For NaCrSe2 (R-3m), the biaxial strain in the (0001) plane is varied until the volume per atom comes to 21.131 Å³ within 0.040 Å³. Runs use VASP with r2SCAN. Calculations can be run at 0, +1, +2 and +3 % and at no other settings.

The first run, at 0 %, gives 20.644 Å³.

With the value too low, the search moves toward +2 % because stretching a crystal usually gives it more volume. That run gives 21.157 Å³.

This meets the target 21.131 Å³ within the tolerance. The search ends here, after two runs.